Using PBEsol in GPAW, I vary the strain along [001] under uniaxial stress until the uniaxial stress of Sr2TiBr2N2 (I4/mmm) is 0.40 GPa to within 0.05 GPa. Runs are possible at -1.6, -0.8, +0.8 and +1.6 % and at no other setting.

At -1.6 % the result is -0.54 GPa.
The current value is too low, and more stretching needs more tensile stress. That points me to +0.8 %, which came out at 0.21 GPa.
The last two runs, joined by a straight line, point to about +1.41 %. The closest I can take is +1.6 %, which gives 0.37 GPa.
Close enough to 0.40 GPa. Search done.